Among 9 crystals of two elements, I looked for a refractive index of 2.16 to within 0.04, calculating one candidate at a time with PBEsol in Quantum ESPRESSO.

Before choosing, it helps to look at the minimum direct gap of the candidates, which earlier calculations have already supplied. The table below gathers them.

| candidate | structure | minimum direct gap (eV) |
|---|---|---|
| LiI | wurtzite | 4.31 |
| Ge3N4 | Fd-3m | 2.13 |
| SrF2 | fluorite | 6.99 |
| Li2S | antifluorite | 4.21 |
| GaN | rock salt | 2.82 |
| ZnS | zinc blende | 2.09 |
| BaH2 | Pnma | 3.16 |
| Li3Sb | P6_3/mmc | 1.83 |
| TlI | rock salt | 1.75 |

For crystals of two elements, earlier results show a clear tendency: a larger minimum direct gap mostly comes with a lower refractive index. I let this guide the choice. I began with ZnS and got 2.47. Since the value is too high, I chose BaH2, with a minimum direct gap of 3.16 eV, which is larger. The result is 2.14. With this, the search is over: this crystal is the one I was after.